The aim is to find the biaxial strain in the (001) plane for which MgZnO2 (I-42d) has a minimum direct gap of 1.97 eV, to within 0.01 eV. Calculations with PBEsol, carried out in VASP, serve this purpose. Only the settings -0.75, 0, +0.75 and +1.5 % are accessible to calculation.

The search begins at +0.75 %, where the result is 1.89 eV. The value falls short of the target, but one run gives no indication of the direction to take. A second run at +1.5 % gives 1.86 eV. The last two runs, joined by a straight line, indicate the target at roughly -1.25 %. The closest setting that can be used is -0.75 %, where the result is 1.98 eV. With this result the target of 1.97 eV is met within the tolerance, and the search is complete.

For reference, the runs are tabulated below in the order of their execution.

| strain (%) | minimum direct gap (eV) |
|---|---|
| 0.75 | 1.89 |
| 1.5 | 1.86 |
| -0.75 | 1.98 |